### A screen of crystals of space group Pmmm that contain fluorine for a chosen mean nearest-neighbour distance

Target: a mean nearest-neighbour distance of 1.98 Å, within 0.02 Å, from a pool of 14 crystals of space group Pmmm that contain fluorine. Each run covers one candidate, using PBEsol in VASP.

For guidance, the known mean atomic mass of every candidate is listed here.

| candidate | mean atomic mass (u) |
|---|---|
| Sn2NClF4 | 45.36 |
| Ti2NClF2 | 30.53 |
| Ru2NClF2 | 48.27 |
| TaNbO4F2 | 46.98 |
| HfTeHF | 81.52 |
| Sn2BrNF4 | 50.92 |
| Mg3ZnF8 | 24.19 |
| Ti2Pb2P3F3 | 66.00 |
| Fe2NClF2 | 33.19 |
| Sn2INF4 | 56.79 |
| Mn2NClF2 | 32.89 |
| Mg3HgF8 | 35.46 |
| Y2PCl2F | 49.78 |
| RbKBrF | 55.87 |

Guiding the search is a trend seen earlier in crystals of space group Pmmm that contain fluorine, whose members with a higher mean atomic mass mostly show a larger mean nearest-neighbour distance.

Starting from Sn2NClF4, the calculated mean nearest-neighbour distance is 2.11 Å. With the result too high, we turn to Mg3HgF8, which has a lower mean atomic mass (35.46 u). Result: 2.02 Å. A straight line through the last two results puts the target at a mean atomic mass of about 31.06 u. Of the candidates left, Ti2NClF2 comes nearest with 30.53 u, and it gives 2.07 Å. Against expectation, Ti2NClF2 took the value away from the target. Clearly more than mean atomic mass matters here, and the search goes on. With the result too high, we turn to Mg3ZnF8, which has a lower mean atomic mass (24.19 u). Result: 1.99 Å. That matches the target of 1.98 Å, and the search among crystals stops here.